# Finding the biaxial strain in the (001) plane at which W2MoO9 (Cmmm) reaches a set density

For W2MoO9 (Cmmm) I look for the biaxial strain in the (001) plane that brings the density to 5.195 g/cm³, give or take 0.020 g/cm³, using PET-OMat-S in UPET. Runs are possible at 0, +1.2, +2.4 and +3.6 % only, so I have to work with those points.

First run at 0 %: 5.426 g/cm³. The last result is too high, and stretching a crystal usually lowers its density. I therefore chose +2.4 % as the next setting. Result: 5.187 g/cm³. That is inside the tolerance, and I need no further runs. For exactly 5.195 g/cm³, interpolation between the runs gives a setting of about +2.32 %.